At which biaxial strain in the (001) plane does the mean nearest-neighbour distance of BN (zinc blende) reach 1.5688 Å, within 0.0006 Å? Calculations with PBEsol+D3(BJ) in SIESTA answer this. Calculations are available only at the following settings: -0.5, 0, +0.5 and +1 %.

The search begins at +0.5 %, with a result of 1.5648 Å. So far the result is too low. It is known that stretching a crystal usually moves its atoms apart. The search therefore continues with +1 % and obtains 1.5688 Å. With this value inside the tolerance, no further runs are needed.